There are 9 candidates, all of them crystals that contain beryllium. We want one with a formation energy of -1.94 eV/atom, accurate to 0.03 eV/atom. The calculations use PBE+D3(BJ), run in GPAW.

Before starting, we collect the volume per atom of each candidate. These results come from earlier calculations and appear in the table below.

| candidate | structure | volume per atom (Å³) |
|---|---|---|
| Be2PI | R3m | 19.82 |
| ZnBeO2 | P3m1 | 9.36 |
| Be4TeS7 | F-43m | 19.52 |
| BePbN2 | P-6m2 | 14.34 |
| Li2Be2CS | P4mm | 9.86 |
| ZnBeSe2 | P3m1 | 19.64 |
| BeHg2Te3 | P3m1 | 30.33 |
| Be4TeSe7 | F-43m | 23.60 |
| ZnBeS2 | P3m1 | 16.70 |

Earlier results for crystals that contain beryllium show a trend. Those with a larger volume per atom mostly have a higher formation energy. We use this to guide the choice.

Step 1: calculate ZnBeSe2. The result is -0.66 eV/atom.

The last result lies above the target. We pick ZnBeO2, since its volume per atom of 9.36 Å³ is smaller. Its result is -1.92 eV/atom.

The tolerance is met. We have found the crystal after two runs.